I looked for a crystal among 16 crystals that contain sodium whose band gap is 2.508 eV, allowing 0.100 eV either way, using PBEsol in Quantum ESPRESSO on one candidate at a time.

For reference, here is the formation energy of every candidate from earlier calculations.

```
candidate            formation energy (eV/atom)
NaAuSe (P6_3/mmc)                         -0.52
NaLiTi4O8 (F-43m)                         -2.89
NaHO (R3m)                                -1.31
NaLaS2 (R-3m)                             -1.87
Na3PN2O6 (Imm2)                           -1.21
Na3LiScNbN4 (Pm)                          -0.73
Na2TiCl6 (Fm-3m)                          -1.68
NaBi2 (cubic Laves)                       -0.14
Na5Li3O4 (P-43m)                          -1.35
Na3Li5O4 (P-43m)                          -1.50
CsNaBeF4 (P6_3)                           -3.03
BaNa4S2I2 (P4/mmm)                        -1.34
Na2NiO2 (I4/mmm)                          -1.12
NaTl (Fd-3m)                              -0.13
NaGaS2 (I4/mcm)                           -0.95
NaLi2LaSb2 (P-3m1)                        -0.84
```

For crystals that contain sodium, earlier results suggest that the band gap is mostly smaller when the formation energy is higher. I pick the next candidate with this in mind. Starting with Na5Li3O4, I obtain a band gap of 2.671 eV. To bring the value down I go to a higher formation energy: NaHO at -1.31 eV/atom gives 3.346 eV. NaHO did not behave as the rule of thumb predicts and moved the value away from the target. I conclude that the formation energy is not everything and continue. To bring the value down I go to a higher formation energy: NaGaS2 at -0.95 eV/atom gives 2.523 eV. This crystal meets the target within the tolerance, and I stopped after three runs.